**Minimum direct gap as a selection criterion for crystals of space group C2/m that contain oxygen**

Among 14 crystals of space group C2/m that contain oxygen, which one has a minimum direct gap of 3.07 eV, to within 0.10 eV? Candidates are calculated one after the other with LDA in SIESTA. The geometries were taken from an earlier relaxation carried out with PBEsol.

The known values of mean atomic mass for the candidates are given below.

```
candidate   mean atomic mass (u)
Li2GaInO4                     33
ScInO3                        42
In2O3                         56
Mg2As2O7                      28
Y2Si2O7                       31
Ga2O3                         37
Li3Al2GaO6                    20
Li2ScGaO4                     24
GaInO3                        47
Al2O3                         20
NbGaO4                        38
CsNa3O2                       39
Mg2ZnCdO4                     36
ZnGeO3                        37
```

In earlier results for crystals of space group C2/m that contain oxygen, those with a higher mean atomic mass have mostly shown a smaller minimum direct gap. The search makes use of this relation when selecting candidates.

Starting with ZnGeO3, the result obtained is 1.62 eV.

This is too low, so a crystal with a lower mean atomic mass is chosen next: Mg2As2O7, with a mean atomic mass of 28 u. It gives 3.03 eV.

This is the crystal that was sought, and the search concludes here.